This section searches for the biaxial strain in the (001) plane at which Zn2SiO4 (I-42d) has a band gap of 2.72 eV, within 0.01 eV. The runs use PBE in VASP 6.6.1. No values are stored for settings other than -3, -2, -1 and 0 %.

At 0 %, the starting run gives 2.64 eV. With the first run at an extreme setting and a result below the target, there is no room to go further out. The search continues with -1 % and obtains 2.68 eV. The last two runs, joined by a straight line, point to about -2.0 %. The nearest setting available is -2 %, and it gives 2.72 eV. This is within the tolerance, so the search ends here.